Finding the biaxial strain in the (10-10) plane that gives AlH3 (R-3c) the right band gap

At what biaxial strain in the (10-10) plane does AlH3 (R-3c) arrive at a band gap of 2.34 eV, give or take 0.03 eV? The search below answers this with PBEsol calculations in Quantum ESPRESSO. Runs are available at -1, 0, +1 and +2 % and at no other settings.

The first run, at 0 %, gives 2.42 eV. That is too high, but a single run does not reveal which way to go, so a second run follows at +1 %. It gives 2.27 eV. No available setting delivers the target of 2.34 eV within the tolerance. It lies between the results of the neighbouring settings 0 % and +1 %, of which +1 % is closer at 2.27 eV. Drawing a straight line between those two results suggests the target would be met at around +0.5 %.